Which biaxial strain in the (0001) plane gives Hf2TeSeS2 (P3m1) a density of 7.11 g/cm³, within 0.02 g/cm³? Runs with PBE+D3(BJ) in VASP 6.6.1 settle this. Calculations can only be run at the following settings: -1.2, 0, +1.2 and +2.4 %.

The first run, at 0 %, gives 7.26 g/cm³. So far the result is too high, and stretching a crystal usually lowers its density. This points to +1.2 %, where we obtain 7.12 g/cm³. The result agrees with the target of 7.11 g/cm³ within the tolerance, so no further runs are needed.